This report tracks a search: we vary the pressure for LaSb (rock salt) until its volume per atom reaches 34.5 Å³ within 0.1 Å³, calculating with PBE in Quantum ESPRESSO 7.5. We restrict the search to 0, 0.5, 1 and 2 GPa, since the setup allows runs at these settings only.

We start at 0 GPa and get 35.1 Å³.

The result so far is too high. Since pressure lowers the volume per atom, the search moves to 0.5 GPa, which gives 34.8 Å³.

A straight line through the last two runs reaches the target at about 1.00 GPa. The nearest available setting is 1 GPa, and it gives 34.5 Å³.

That meets the tolerance, and the search for 34.5 Å³ ends here.